The biaxial strain in the (0001) plane at which NbMo3C2N2 (P3m1) reaches a set volume per atom

The target is a volume per atom of 10.67 Å³ for NbMo3C2N2 (P3m1), with a tolerance of 0.03 Å³. The setting varied is the biaxial strain in the (0001) plane. Each run uses PET-MAD-S 1.6 in UPET 0.3.1. Calculations are available only at 0, +1.2, +2.4 and +3.6 %.

The search starts at 0 %. The result is 10.49 Å³. A result that is too low calls for a change of setting. The change is chosen because stretching a crystal usually gives it more volume. +2.4 % is taken next. It yields 10.84 Å³.

The last two runs define a straight line. It meets the target at about +1.2 %. The next run is at +1.2 %, the nearest available setting, and gives 10.67 Å³. The target of 10.67 Å³ is reached within the tolerance. The search ends after three runs.